Which of 13 crystals of space group P3m1 that contain sulfur has a band gap of 1.506 eV, within 0.060 eV? The band gap was calculated for one candidate at a time with PBE in VASP 6.6.1.

The table below gives, for each candidate, the formation energy obtained in earlier calculations.

| candidate | formation energy (eV/atom) |
|---|---|
| Zn5HgTeS5 | -0.593 |
| Mg7ZnS8 | -1.344 |
| Na2Li2SeS3 | -0.849 |
| Cu6Te2SeS3 | -0.102 |
| Zn4TeSe2S | -0.629 |
| CdCu3S4 | -0.231 |
| Cd8Te3SeS4 | -0.525 |
| Zn3Hg3TeS5 | -0.378 |
| Mg3Cd3Se5S | -0.943 |
| Mg2Cd2TeS3 | -0.928 |
| In2CS | 0.248 |
| Mg2Zn2TeS3 | -0.902 |
| Cd2SnSeS2 | -0.434 |

For crystals of space group P3m1 that contain sulfur, earlier results indicate that the band gap is mostly smaller where the formation energy is higher. The choice of candidates follows this tendency. The value obtained for In2CS, the starting candidate, is 0.000 eV. To raise the result, a candidate with a lower formation energy is needed. Cd2SnSeS2, at -0.434 eV/atom, gives 0.000 eV. The next candidate is Mg3Cd3Se5S, selected for its lower formation energy of -0.943 eV/atom, since the previous value was too low. Its result is 1.119 eV. As the result falls short of the target, the search moves to a lower formation energy. The next candidate, Mg7ZnS8 (-1.344 eV/atom), yields 3.115 eV. With four runs completed, the search is closed without a result. The wanted crystal is expected to have a formation energy somewhere between -1.344 eV/atom and -0.943 eV/atom, according to the results and the rule followed throughout, and no untried candidate meets this condition. The closest value was 1.119 eV, found for Mg3Cd3Se5S.